This search looks for the share of Mg replaced by Hf that brings the lattice parameter a of MgB2 (P6/mmm) to 3.0952 Å, with a tolerance of 0.0030 Å, using PET-OMAD-S calculations run in UPET. The calculations are restricted to the following settings: 0, 33.3, 66.7 and 100 %.

We begin at 66.7 %, which yields 3.1107 Å. This is too high, and a single run does not show which way to go. A second run at 0 % gives 3.0653 Å.

From a straight line through the latest two values, the target falls at roughly 44 %. Running the nearest setting, 33.3 %, gives 3.0956 Å. This is within the tolerance, and the search ends with three runs in total.

The runs are gathered below in the order they were performed.

\begin{tabular}{lr}
\hline
share replaced (\%) & a (Å) \\
\hline
66.7 & 3.1107 \\
0 & 3.0653 \\
33.3 & 3.0956 \\
\hline
\end{tabular}